At which biaxial strain in the (001) plane does the volume per atom of Ta2Ru9W (P4/mmm) reach 14.25 Å³, within 0.01 Å³? PBEsol calculations in VASP answer this. You can run the calculation at -1, -0.5, 0, +0.5 and +1 %, but at no other setting.

The run at 0 % comes first and returns 14.18 Å³. The current result is too low. Because stretching a crystal usually gives it more volume, the step goes to +1 %. It gives 14.32 Å³. A linear estimate based on the last two runs gives about +0.50 %. The closest setting available is +0.5 %, with 14.25 Å³. The result is close enough to 14.25 Å³, and the search ends here.